Selecting a candidate by electron affinity from films that contain aluminium

Question: which of 16 films that contain aluminium has an electron affinity of 5.1 eV, within 0.1 eV? The electron affinity is calculated for one candidate at a time with rSCAN in VASP 6.6.1. Relaxation of the crystal structures had been carried out with PBE beforehand. Below are the candidates with their band gap, obtained in earlier calculations.

```
candidate	crystal structure	film	band gap (eV)
Al2InAs2P(100)	Imm2	6.1 Å	0.680
AlP(11-20)	wurtzite	7.8 Å	2.240
AlGa2P2N(010)	Cm	7.3 Å	2.043
AlSb(110)	zinc blende	15.4 Å	0.812
Al5As3P2(11-20)	R3m	6.0 Å	0.555
AlAs(110)	–	10 Å, As at the surface	1.109
Al2AsP(11-20)	R3m	9.9 Å	1.192
Al5As2P3(11-20)	R3m	7.9 Å	1.588
TaAlO4(110)	I4_1md	9.2 Å	3.494
Al3Ga2As5(100)	I-4m2	8.1 Å	1.416
Al3PN2(110)	Cmc2_1	15.1 Å	2.820
GaAlN2(11-20)	R3m	4.7 Å	1.635
Al2Ga3As5(100)	Imm2	8.1 Å	1.413
AlGa2SbAs2(11-20)	P3m1	10.4 Å	0.976
Al3SbAs2(100)	I-4m2	8.3 Å	1.064
AlGaPN(11-20)	P3m1	5.3 Å	1.278
```

Among films that contain aluminium, a larger band gap has mostly gone with a smaller electron affinity in earlier results, and the search uses this as a guide.

A first calculation for TaAlO4(110) returns 4.9 eV. With the result too low, the search moves to Al3PN2(110), whose band gap is 2.820 eV, a smaller value. It yields 3.1 eV. Against expectation, Al3PN2(110) lands further from the target. Band gap alone does not decide the outcome, and the search goes on. Since the result falls short, Al5As3P2(11-20) is chosen for its smaller band gap of 0.555 eV. Result: 5.1 eV. This is the crystal the search was looking for, so it ends here.